Our aim is to find the biaxial strain in the (11-20) plane at which GaInN2 (P3m1) has an in-plane stress of 7.2 GPa, within 0.8 GPa. To this end we carry out a series of AM05 calculations in SIESTA. We should keep in mind that runs are possible only at -3, -1.5, +1.5 and +3 %.

At +1.5 %, the first calculation gives a value of 4.0 GPa. To correct a value that is too low, we use the fact that more stretching needs more tensile stress. It points to +3 % as the next setting, for which we find 7.7 GPa. Since this is within the tolerance of the target, the search ends at this point. Between the runs, interpolation puts the point of exactly 7.2 GPa near +2.80 %.